Which biaxial strain in its plane brings the band gap of Sn2CO2 (single layer) to a set value

We look for the biaxial strain in its plane that brings the band gap of Sn2CO2 (single layer) to 0.77 eV, allowing a deviation of 0.01 eV. The runs are PBEsol calculations carried out in GPAW 26.7.0. Here the available settings are 0, +1.5, +3 and +6 %, and results exist for no others.

The search opens with a run at 0 %, which gives 0.99 eV. We started at one end of the available settings, and the value there is too high. Only the settings on the opposite side can help, so the next run uses +3 % and yields 0.90 eV. On a straight line through the last two points, the target lies at about +7.3 %. The closest setting we can use is +6 %, and there the result is 0.77 eV. Since this lies within the tolerance of the target value, we stop here, having made three runs in total.